AlGa3P4 (Amm2): biaxial strain in the (001) plane required for a specified in-plane stress

The in-plane stress of AlGa3P4 (Amm2) depends on the biaxial strain in the (001) plane, and PBEsol runs in VASP 6.6.1 are used to find where it reaches 0.9 GPa, within 0.2 GPa. Only the settings -1.5, -0.75, +0.75 and +1.5 % are supported for runs.

A first calculation at -0.75 % gives -1.1 GPa. +1.5 % is chosen next because the value is too low and more stretching needs more tensile stress. The calculation returns 2.0 GPa. The linear estimate from the last two runs is about +0.70 %. The run at +0.75 %, the closest available setting, gives 1.0 GPa. The target of 0.9 GPa is met within the tolerance after three runs.